# Finding the biaxial strain in the (001) plane that gives Co3PdPt2O6 (C2/m) the wanted in-plane stress

The question here is what biaxial strain in the (001) plane brings the in-plane stress of Co3PdPt2O6 (C2/m) to 4.0 GPa, to within 0.8 GPa. Calculations with PET-OMat-S in UPET 0.3.1 answer it. The runs are limited to the following settings: -2.4, -1.2, +1.2 and +2.4 %.

At -2.4 % the result is -9.5 GPa. The value so far is too low. Since more stretching needs more tensile stress, the next run goes to +1.2 %, which gives 3.9 GPa. That meets the target of 4.0 GPa within the tolerance. The search is finished.